The pressure at which CaMn2AsP (P3m1) attains a given density of states near the Fermi level

The question is at which pressure the density of states near the Fermi level of CaMn2AsP (P3m1) reaches 0.477 states/eV per atom, within 0.010 states/eV per atom. Calculations with PBE in FLEUR MaX-R8.1 answer it. Runs could be performed at 0, 2, 4 and 8 GPa and at no other settings.

The search starts at 0 GPa, which gives 0.351 states/eV per atom. The first run, at the extreme end of the available settings, gives a value below the target, so only the settings on one side remain. The next is 2 GPa, which gives 0.414 states/eV per atom. Drawn through the last two runs, a straight line meets the target at about 4.0 GPa. The next run is at 4 GPa, the nearest setting, and gives 0.472 states/eV per atom. This lies within the tolerance, and the search ends after three runs.